Strain along [1-100] under uniaxial stress needed to reach a target uniaxial stress for ZrNiCu (P-62m)

Goal: find the strain along [1-100] under uniaxial stress at which ZrNiCu (P-62m) has a uniaxial stress of −0.442 GPa within 0.070 GPa, using PET-OMAD-S calculations in UPET 0.3.1. Runs are possible only at -1.5, -0.75, +0.75 and +1.5 %.

A first calculation at +1.5 % returns 0.513 GPa.

It is known that more stretching needs more tensile stress. With the current value too high, that points to −0.75 %, and the run there gives −0.442 GPa. This falls within the tolerance, so the search for −0.442 GPa ends with two runs.